Finding the thickness of a film with (110) faces that gives InAs (zinc blende) a target surface energy

For InAs (zinc blende), find the thickness of a film with (110) faces that gives a surface energy of 0.455 J/m², to within 0.005 J/m². You compute each setting with PBEsol in Quantum ESPRESSO. Only the settings 4.3, 8.6, 12.9 and 17.2 Å are available for runs.

The search begins at 8.6 Å, which gives 0.537 J/m². That is too high, and one run does not show which way to go, so the second run uses 4.3 Å. It gives 0.457 J/m². This lies within the tolerance, so the search stops.